Runs with PBE0@PBE in GPAW search for the number of layers that brings the minimum direct gap of HfS2 (CdI2 type) to 3.837 eV, within 0.010 eV. The crystal structures were relaxed beforehand with r2SCAN+D3(BJ). Runs are possible only at 1, 2, 3 and 4 layers.

A first calculation at 3 layers returns 3.673 eV.

That is too low. One run cannot show which way to go, so a second one follows at 1 layer. It gives 3.832 eV.

Here the search ends, since the result is within the tolerance.